Which of the 13 crystals that contain zinc reaches a mean nearest-neighbour distance of 2.5972 Å, within 0.0300 Å? The candidates are calculated in turn with PBEsol, using SIESTA.

Each candidate's mean atomic mass is available beforehand and is shown in the table.

```
candidate	structure	mean atomic mass (u)
ZnHgSe2	P6_3mc	106.0
MgZnCdS3	P3m1	49.7
NbV2Zn	Ama2	65.0
Zn3Te2S	I4/mmm	80.6
ScZnAlO4	R3m	28.8
Zn2PbAsP	P4mm	88.8
MgZn4O5	C2/m	36.6
Sc2ZnPb	P4/mmm	90.6
ZnTe	rock salt	96.5
ZnGaN2	P-4m2	40.8
ZnSiN2	R3m	30.4
Li2Zn2SbP	P-4m2	49.6
Zn4CdTe5	R3m	101.2
```

Since earlier results for crystals that contain zinc show that a higher mean atomic mass mostly comes with a larger mean nearest-neighbour distance, the candidates are chosen with this in mind.

1. We begin with MgZn4O5, which gives 2.1186 Å.
2. Since the value lies below the target, Zn3Te2S follows, with its higher mean atomic mass of 80.6 u. It yields 2.5908 Å.

The result falls within the tolerance, and the search among the crystals stops here after two runs.